# A search of crystals that contain selenium for a given band gap

Goal: a band gap of 1.36 eV, within 0.03 eV, among 13 crystals that contain selenium. Candidates are run singly with LDA in CP2K.

For each candidate, the formation energy is available from earlier calculations. The values are as follows.

```
candidate      structure  formation energy (eV/atom)
ZnGeSe2             R-3m                      −0.311
SnPb3TeSe2S         Pmmm                      −0.454
Bi3SbTe3Se3           Pm                      −0.215
InAgSe2            I-42d                      −0.364
Ga7InTe3Se5         P3m1                      −0.442
GeSnSe2S2             Pm                      −0.299
Cd3HgTe2Se2         P3m1                      −0.362
AlGa2In3Se3S3         Cm                      −0.608
Mg3Cd5Te6Se2         R3m                      −0.579
SnAs2Te2Se2          R3m                      −0.144
Sn4Se3S5             R3m                      −0.417
Sn2Se3S             C2/m                      −0.360
Ca4Te3Se           Pm-3m                      −1.814
```

In earlier results for crystals that contain selenium, the formation energy and the band gap mostly move in opposite directions. A candidate with a higher formation energy is therefore expected to have a smaller band gap. The first candidate is GeSnSe2S2, with a band gap of 0.15 eV. The value is too low. Ca4Te3Se, whose formation energy is lower at −1.814 eV/atom, gives 1.37 eV. The result lies within the tolerance, so the search stops at this crystal.